# Searching crystals of space group P-3m1 that contain selenium for a chosen effective electron mass

Among 8 crystals of space group P-3m1 that contain selenium, we search for one whose effective electron mass equals 0.08 mₑ to within 0.01 mₑ. Each candidate is calculated in turn with r2SCAN+D3(BJ) in VASP 6.6.1. Each candidate's minimum direct gap is known from earlier calculations. These values are shown below.

```
candidate     minimum direct gap (eV)
In2Se2S                          1.07
Mg2In2Te2Se3                     1.86
In4SeS3                          1.17
Hf2Se3S                          1.00
Bi4P2Se3                         0.51
In2SeS                           1.06
HfSnSe2S2                        1.45
Bi4Sb2Se3                        0.67
```

Within crystals of space group P-3m1 that contain selenium, earlier results link a larger minimum direct gap to a larger effective electron mass in most cases, which offers a guide for the search.

We begin with In2Se2S, for which the calculation gives 0.28 mₑ. Since the value is too high, we move to a crystal with a smaller minimum direct gap, namely Bi4Sb2Se3 at 0.67 eV. Its result is 0.09 mₑ. Since this result falls within the tolerance, this is the crystal that was sought, found after two runs.